At which biaxial strain in the (001) plane does the density of Rb2PtS2 (Immm) come to 4.99 g/cm³, within 0.02 g/cm³? The question was answered with PBE calculations carried out in CP2K. Runs are available at -3, -1.5, 0, +1.5 and +3 % and at no other settings, which means the setting in question can only be one of these.

The first run, at +1.5 %, gives 5.06 g/cm³. It is known that stretching a crystal usually lowers its density. With the current value too high, this pointed the search toward +3 %, and the run there gave 4.94 g/cm³. The search ended without a setting inside the tolerance. Between the neighbouring settings +1.5 % and +3 %, the results bracket 4.99 g/cm³, yet both miss it by too much. The closest is +3 % with 4.94 g/cm³, while linear interpolation places the target near +2.4 %.